The target was a band gap of 2.59 eV for LaTaPb2O6 (R-3), within 0.01 eV, reached by varying the shear strain between [11-20] and [0001]. The calculations used WC in SIESTA. The geometries came from an earlier relaxation with PBE. Runs were possible only at 0, +1.2, +2.4 and +3.6 %.

At 0 %, the first run gave 2.72 eV. The search opened at an extreme setting. The value there exceeded the target, so the next run moved inward to +1.2 %, which yielded 2.68 eV. A straight line through the last two runs reached the target at about +3.9 %. The nearest available setting, +3.6 %, gave 2.59 eV. The result fell inside the tolerance, so no further runs were made. The search took three runs.